Finding the share of Sb replaced by P that gives AlSb (zinc blende) a specified transverse speed of sound

At which share of Sb replaced by P does the transverse speed of sound of AlSb (zinc blende) come to 3.2 km/s, within 0.1 km/s? Calculations with PBEsol, carried out in VASP 6.6.1, are used to answer this. A run may be performed at each of the settings 0, 25, 50, 75 and 100 %, but at no other setting.

The initial calculation at 100 % yields 4.4 km/s. The first run, at the extreme setting, gave a value that was too high, which leaves only one direction open. The run at 75 % comes next and yields 3.7 km/s.

A straight line through the last two runs reaches the target at about 57 %. The nearest available setting is 50 %, which gives 3.2 km/s. The target is thus met within the tolerance, and the search concludes after three runs.